To find which of 8 crystals that contain tin has a band gap of 0.91 eV within 0.10 eV, calculations with r2SCAN+D3(BJ) in the unnamed code were carried out candidate by candidate. The structures used had been relaxed beforehand with PBEsol. Known values of mean atomic mass for the candidates are given in the table.

| candidate | structure | mean atomic mass (u) |
|---|---|---|
| Na4TiSnO6 | C2 | 29.54 |
| Mg2SiSnN4 | I-4 | 31.43 |
| GeSn2N4 | P2_1/m | 52.30 |
| Na8Ti3SnO12 | C2 | 26.59 |
| MgZnSn2O6 | R3 | 42.31 |
| Na8TiSn3O12 | C2 | 32.50 |
| Na2SnO3 | C2/c | 35.45 |
| Sn3N4 | Fd-3m | 58.88 |

For crystals that contain tin, earlier results indicate that the band gap is mostly smaller where the mean atomic mass is higher. This was taken into account when the candidates were chosen.

1. The search was begun with Mg2SiSnN4, for which 2.62 eV was obtained.
2. A crystal with a higher mean atomic mass was needed after this high value, and GeSn2N4, at 52.30 u, was calculated, giving 0.96 eV.

This crystal was therefore identified as the one sought, after two runs.